The target is a maximum zone-centre phonon frequency without LO shift of 347.5 cm⁻¹, within 8.0 cm⁻¹, among 12 crystals of space group P3m1 that contain sulfur. Each candidate's maximum zone-centre phonon frequency without LO shift is calculated in turn with LDA in CP2K. The volume per atom for each candidate, from earlier calculations:

```
candidate  volume per atom (Å³)
In4Te2SeS                30.530
Sn2TeSeS2                24.458
Sn3SeS5                  21.943
Mo2TeSeS2                19.344
Cd4TeSeS2                27.340
TiSnTeS3                 21.847
Ga3InS4                  21.711
TiSnSeS3                 20.316
Ga4Te2SeS                25.702
Hg2PbTe2S                33.083
In4Se3S                  27.611
Al4Te2SeS                26.094
```

The choice of candidates rests on earlier results for crystals of space group P3m1 that contain sulfur: those with a larger volume per atom mostly have a lower maximum zone-centre phonon frequency without LO shift. For Ga4Te2SeS, the first candidate, the result is 302.6 cm⁻¹. Too low. I moved to a smaller volume per atom with Sn2TeSeS2 (24.458 Å³), which gives 313.4 cm⁻¹. The linear estimate from the last two results is a volume per atom of about 20.530 Å³. The closest remaining candidate is TiSnSeS3, at 20.316 Å³, giving 368.5 cm⁻¹. A straight line through the last two results puts the target at a volume per atom of about 21.895 Å³. Of those left, TiSnTeS3 comes nearest (21.847 Å³), and it gives 356.8 cm⁻¹. The last two results give a linear estimate of about 23.064 Å³ for the volume per atom. Among the remaining candidates, Sn3SeS5 is nearest at 21.943 Å³. It gives 347.9 cm⁻¹. This crystal is the one being sought, so the search ends after five runs.